# Lattice parameter b of Bi2Te2S (R-3m) as a function of share of Te replaced by Se

The question addressed here is at which share of Te replaced by Se the lattice parameter b of Bi2Te2S (R-3m) comes to 4.1055 Å within 0.0080 Å. Calculations with HSE06+D3 in VASP provide the answer. Runs can be carried out at 0, 25, 50, 75 and 100 %, and at no other setting.

The opening run is made at 25 % and gives 4.2001 Å. The result lies above the target. Since one run alone does not indicate the direction, a second run follows at 50 %, giving 4.1620 Å. The value moved toward the target without reaching it, and the search continues further at 100 %, which gives 4.0852 Å. The runs at 50 % and 100 % enclose the target. An intermediate setting, 75 %, gives 4.1247 Å. No available setting meets the target within the tolerance. The target of 4.1055 Å lies between the results for the neighbouring settings 75 % and 100 %, but neither result is close enough. The nearest is 75 %, with 4.1247 Å, and a linear interpolation between the two reaches the target at about 87 %.